The task was to determine the share of Si replaced by Ge that brings the lattice parameter a of SiC (wurtzite) to 3.1912 Å within 0.0070 Å. I used PBEsol in Quantum ESPRESSO 7.5 for this. Only the settings 0, 16.7, 50, 83.3 and 100 % can be run, and no values in between.

A first run at 50 % gave a value of 3.1459 Å. The result is too low, but a single run cannot indicate the direction. A second run at 16.7 % gave 3.0990 Å. The last two runs, joined by a straight line, suggest about 82 %. At 83.3 %, the nearest setting available, the result was 3.1942 Å. With this result the target is met within the tolerance, after three runs.

The following table summarises each run in turn, from first to last.

```
share replaced (%)   a (Å)
50                  3.1459
16.7                3.0990
83.3                3.1942
```